You vary the biaxial strain in the (0001) plane for MgGeN2 (P3m1) until its volume per atom comes to 11.8 Å³ within 0.1 Å³. The calculations run in UPET with PET-OMAD-S. You can run the calculation only at -3, -1.5, 0, +1.5 and +3 %.

You start at 0 % and obtain 12.0 Å³.

The current value is too high. From physics we know that stretching a crystal usually gives it more volume, so -1.5 % is the sensible next choice. It yields 11.7 Å³.

That meets the target within the tolerance. The search ends here, after two runs.

Exactly 11.8 Å³ corresponds to about -1.00 %, interpolated between the runs.